In this exercise I search 10 crystals that contain lead for a mean nearest-neighbour distance of 3.19 Å, within 0.05 Å, calculating one candidate at a time with PET-MAD-S 1.6 in UPET 0.3.1.

The mean atomic mass is known for all candidates. The table below shows it.

| candidate | mean atomic mass (u) |
|---|---|
| TlPbI3 (cubic perovskite) | 158.46 |
| SiGe4Sn2Pb (Pm) | 95.40 |
| Sr2Al3Ge3PbH3 (R3) | 57.02 |
| Pb3Te2Se (P-3m1) | 159.30 |
| SrGePbO4 (P2_12_12_1) | 61.64 |
| Si2Pb3C3 (Pm) | 89.23 |
| Cs2Pb2IBr2Cl3 (Pmm2) | 107.33 |
| Si3Sn2Pb3 (R3m) | 117.91 |
| SiPbO4 (I-4) | 49.88 |
| Pb2SbBr (P4/mmm) | 154.02 |

To pick candidates, I rely on what earlier results show for crystals that contain lead: those with a higher mean atomic mass mostly have a larger mean nearest-neighbour distance.

The first candidate is SrGePbO4, and its mean nearest-neighbour distance comes out as 1.93 Å. I need a higher value, so I go to a crystal with a higher mean atomic mass. For Pb2SbBr, with 154.02 u, I get 3.16 Å. That fits 3.19 Å within the tolerance, and the search ends after two runs.